Sought is the pressure that brings the lattice parameter a of Ga2TeS (P4/mmm) to 3.8769 Å, to within 0.0040 Å, as calculated with r2SCAN in VASP. The setting must be one of 0, 1, 2, 3 and 4 GPa, as no other runs are possible.

To begin, 1 GPa is tried, giving 3.9247 Å. Known from physics: pressure usually shortens the lattice parameters. With the current value too high, the search moves to 3 GPa and obtains 3.8901 Å. Drawing a straight line through the last two results puts the target at about 3.8 GPa, so 4 GPa is run next and gives 3.8742 Å. This is within the tolerance, so the search ends here.